We sought the pressure at which the lattice parameter c of ZnPtO3 (Cmcm) reached 7.010 Å to within 0.004 Å, using r2SCAN calculations in VASP. The available runs covered 0, 2, 4 and 6 GPa and no other settings.

At 0 GPa, the first result was 7.083 Å.

The result so far was too high. It is known that pressure usually shortens the lattice parameters, so 2 GPa was chosen next and gave 7.060 Å.

From a straight line through the last two points, the target lay at about 6.3 GPa. The run at 6 GPa, the nearest setting, gave 7.013 Å.

This was within the tolerance, and the search ended after three runs.

The runs described above are summarised below in chronological order.

| pressure (GPa) | c (Å) |
|---|---|
| 0 | 7.083 |
| 2 | 7.060 |
| 6 | 7.013 |